What we want is the biaxial strain in the (100) plane at which Si3Ge3PbC (Pmm2) has a density of 5.50 g/cm³, give or take 0.01 g/cm³. To find it, we run PBEsol calculations in VASP. Our options for the calculation are -1, 0, +1 and +2 %. Any answer has to be one of these.

Starting with 0 %, the result is 5.57 g/cm³.
So far the result is too high. We know that stretching a crystal usually lowers its density. That points us to +1 %, which comes out at 5.50 g/cm³.
And that does it. At +1 % the value is 5.50 g/cm³, close enough to 5.50 g/cm³, and it took two runs.